This section describes a search among 11 films that contain barium for one whose ionisation energy equals 4.405 eV, within 0.080 eV. Each candidate is calculated individually with PBE in CP2K.

Earlier calculations provide the band gap for every candidate, as summarised in the following table.

```json
[
  {"candidate": "BaHgO2(11-20)", "crystal structure": "R-3m", "film": "8.4 Å", "band gap (eV)": 2.213},
  {"candidate": "Ba3Zn6As4P2(101)", "crystal structure": "–", "film": "12 Å, P at the surface", "band gap (eV)": 0.425},
  {"candidate": "Ba2Sn(010)", "crystal structure": "Pnma", "film": "11.4 Å", "band gap (eV)": 0.205},
  {"candidate": "BaHfS3(11-20)", "crystal structure": "P3m1", "film": "8.9 Å", "band gap (eV)": 1.853},
  {"candidate": "BaCO3(11-20)", "crystal structure": "R3m", "film": "8.1 Å", "band gap (eV)": 3.814},
  {"candidate": "Ba4In2Te2S5(100)", "crystal structure": "P4/mbm", "film": "4.2 Å", "band gap (eV)": 1.632},
  {"candidate": "BaZn2As2(101)", "crystal structure": "–", "film": "12 Å, As at the surface", "band gap (eV)": 0.391},
  {"candidate": "BaSeS(010)", "crystal structure": "Cc", "film": "9.8 Å", "band gap (eV)": 1.172},
  {"candidate": "BaSrZr2O6(100)", "crystal structure": "I-42m", "film": "5.9 Å", "band gap (eV)": 3.593},
  {"candidate": "Ba2PdO3(010)", "crystal structure": "Immm", "film": "8.3 Å", "band gap (eV)": 0.180},
  {"candidate": "Ba2SO(11-20)", "crystal structure": "P3m1", "film": "6.9 Å", "band gap (eV)": 2.030}
]
```

Among films that contain barium, a larger band gap has mostly been found together with a higher ionisation energy in earlier results, and the search is directed accordingly.

Ba4In2Te2S5(100) is taken as the first candidate. The calculated ionisation energy is 4.568 eV. The value lies above the target. The search therefore moves to BaSeS(010), whose band gap of 1.172 eV is smaller, and obtains 4.398 eV. This crystal is therefore the one sought, and the search ends after two runs.